We want to find the pressure at which AlB3N4 (Imm2) has a lattice parameter b of 26.4505 Å, give or take 0.1000 Å. To find it, we run r2SCAN+D3(BJ) calculations in VASP 6.6.1. The available settings are limited to 0, 1.5, 3, 4.5 and 6 GPa.

Starting at 0 GPa, the result is 27.4569 Å. Our current value is too high, and pressure usually shortens the lattice parameters. The search therefore moves to 3 GPa, which gives 25.6907 Å. Drawing a straight line through the last two results, we expect the target near 1.7 GPa. We take the closest available setting, 1.5 GPa, and get 26.4427 Å. The result is close enough to the target, so we are done after three runs.